# Search of crystals that contain gallium by Debye temperature

Among 12 crystals that contain gallium, which one has a Debye temperature of 349 K, within 20 K? Calculations with MACE-MPA-0 in MACE check one candidate at a time.

Each candidate has a known mean nearest-neighbour distance from earlier calculations. See the table.

```
candidate    structure  mean nearest-neighbour distance (Å)
Ga5Sb3N2            C2                                 2.21
GaIn2SbAs2       I-4m2                                 2.64
GaB2PN2          I-4m2                                 1.76
ScNbGa2           Pmmm                                 2.85
Al3Ga3As5N        Pmm2                                 2.38
Sc5GaN6          P-3m1                                 2.22
Ga4SnO8           C2/m                                 1.91
Ca2GaOsO6        Fm-3m                                 2.11
AlGa4P5            I-4                                 2.38
GaN           wurtzite                                 1.96
Sc2Ga4FeGe2     I4/mmm                                 2.57
AlGa2InSb4        Pmm2                                 2.70
```

Earlier results for crystals that contain gallium show that a larger mean nearest-neighbour distance mostly goes with a lower Debye temperature. We use this to choose.

The first candidate is AlGa4P5. Its Debye temperature comes out as 407 K. The value is too high. A larger mean nearest-neighbour distance should help, so we try Sc2Ga4FeGe2 (2.57 Å). It gives 342 K. This crystal fits. The search stops here.